For Zn4Si3GeN8 (P-4), the biaxial strain in the (110) plane giving a band gap of 3.21 eV within 0.01 eV is sought through LDA calculations in VASP 6.6.1. Within this study, simulations are restricted to -0.8, 0, +0.8 and +1.6 %.

At +1.6 %, the initial calculation yields 2.98 eV.

With the first run at an extreme setting falling short of the target, the search continues only toward the remaining side. At +0.8 %, the value is 3.07 eV.

Linear estimation from the last two points suggests about -0.44 %, so -0.8 % is run next, yielding 3.22 eV.

This lies within the tolerance of the target, so the search ends after three runs.